Among 12 crystals of four elements, a crystal with a band gap of 2.92 eV ± 0.10 eV is sought. Candidates are calculated one by one with PBE in VASP 6.6.1.

The following table gives the mean atomic mass, known beforehand, for every candidate.

| candidate | structure | mean atomic mass (u) |
|---|---|---|
| AlCuC2O6 | R-3 | 21 |
| MnPdPtRu | Pmmm | 114 |
| Ca2ZrSnO6 | Pmm2 | 39 |
| Mg2ZrTiO6 | Fm-3m | 28 |
| Na2LiSbI6 | P4/m | 94 |
| SnPbAsP | R3m | 108 |
| In8Sb3As3P2 | P3m1 | 98 |
| CuAuSn4Pb4 | C2 | 156 |
| TiAlBi2O6 | P4/mmm | 59 |
| LuScBi2O6 | P3m1 | 73 |
| Sr2CaMgF8 | I4/mmm | 33 |
| LaAl2BiO6 | P4/mmm | 50 |

For crystals of four elements, earlier results indicate that the band gap is mostly smaller when the mean atomic mass is higher. This is used to select candidates. The first candidate is MnPdPtRu. Its band gap comes out as 0.00 eV. The value is below the target. The next candidate, LaAl2BiO6, has a lower mean atomic mass (50 u) and gives 2.89 eV. The search is complete after two runs: LaAl2BiO6 gives 2.89 eV.